The question was which of 10 crystals that contain lithium has a band gap of 1.14 eV, within 0.10 eV. The band gap had to be calculated with PBE in Quantum ESPRESSO for one candidate at a time. All structures had first been relaxed with PBEsol, and the calculations were made on those. The mean atomic mass is already known for every candidate and is listed below:

```
candidate                 mean atomic mass (u)
NaLi3Nb4O12 (R3)                         30.37
Ba3LiRuO6 (R-3c)                         56.00
Na2LiAlH6 (Fm-3m)                         8.60
LiZr2Hf (Pmm2)                           91.97
LiWO3 (cubic perovskite)                 47.76
RbLiTa2O6 (R32)                          55.03
Li3N (P6/mmm)                             8.71
BaLi2MgAsPO8 (P3)                        29.24
LiMoO3 (R-3c)                            30.18
KLiNb2Se6 (R32)                          70.57
```

The search was guided by a trend seen in earlier results for crystals that contain lithium, namely that a higher mean atomic mass mostly comes with a smaller band gap.

Starting with LiMoO3, I obtained a band gap of 0.00 eV.

The result being too low, the next candidate was Li3N, which has a lower mean atomic mass (8.71 u). It gave 1.11 eV.

The target is met by Li3N, at 1.11 eV, after two runs in all.